**Finding the pressure that gives AlGa2InO6 (Cm) the wanted change in volume per atom**

Here's a search for the pressure at which AlGa2InO6 (Cm) has a change in volume per atom of -9.999 % (tolerance 0.500 %). All runs are MACE-MPA-0+D3(BJ), done in MACE. Keep in mind that runs are only possible at 3, 6, 9 and 12 GPa, so the answer has to be one of those settings.

Starting at 3 GPa, the result is -2.092 %. Since the first run used an extreme setting and its value was too high, the search can only move one way from there. The next run, with 9 GPa, gave -9.736 %. That's within the tolerance, so the search is done.